I wanted the pressure at which BaS (rock salt) has an entropy at 298 K of 38.3 J/(K·mol of atoms), to within 0.1 J/(K·mol of atoms). To find it, I ran LDA in Quantum ESPRESSO 7.5. I have 0, 0.5, 1 and 1.5 GPa to choose from when setting up runs, and nothing in between.

Starting at 0 GPa, I get 38.6 J/(K·mol of atoms). Since the starting setting was already an extreme one and the result was too high, I could only move in one direction. The next run, with 0.5 GPa, gives 38.3 J/(K·mol of atoms). This meets the target of 38.3 J/(K·mol of atoms) within the tolerance, and I stopped after two runs.